# Finding the strain along [001] under uniaxial stress that gives Nb6CoCu (Pm-3) a chosen uniaxial stress

What strain along [001] under uniaxial stress brings the uniaxial stress of Nb6CoCu (Pm-3) to 5.03 GPa? We accept anything within 0.50 GPa and find it with r2SCAN calculations in VASP 6.6.1. The settings we can run are -1.6, -0.8, +0.8 and +1.6 %, and those are the only ones available to us.

First we try +0.8 %. The result is 2.54 GPa.
The value so far is too low. We know that more stretching needs more tensile stress, so the next setting should be on the side this points to. That is +1.6 %, and it gives 4.88 GPa.
That is within the tolerance of the target, so the search ends here.